### Screening crystals that contain zirconium for a given formation energy

Which of 13 crystals that contain zirconium has a formation energy of -1.41 eV/atom, within 0.10 eV/atom? The formation energy is calculated with r2SCAN in the unnamed code, one candidate at a time. The table lists the mean nearest-neighbour distance for each candidate, taken from earlier calculations.

```
candidate    structure  mean nearest-neighbour distance (Å)
ZrTi2TaN4         C2/m                                 2.13
ZrTiGe             R3m                                 2.56
Zr2TaSi2        P4/mbm                                 2.59
ZrHf2GeO8         Pmm2                                 2.00
Zr2TiMoN4        I-4m2                                 2.18
Zr3HfIn6Au6      I-42m                                 3.01
Zr2TaWN2          P4mm                                 2.24
ZrWO4               Pc                                 2.04
ZrAs          P6_3/mmc                                 2.71
Zr2SiC            Pmmn                                 2.38
ZrS2            P2_1/c                                 2.55
ZrTi2NbSi8        Amm2                                 2.51
Ba4Zr5PbO15       Cmmm                                 2.27
```

Earlier results for crystals that contain zirconium link mean nearest-neighbour distance and formation energy: where the mean nearest-neighbour distance is larger, the formation energy is mostly higher. This rule guides the search.

Calculated first, Zr2SiC gives a formation energy of -0.76 eV/atom. Since the value is too high, Zr2TiMoN4 follows, with its smaller mean nearest-neighbour distance of 2.18 Å. The result is -1.48 eV/atom. It is therefore the crystal that was sought, and no further candidates need checking.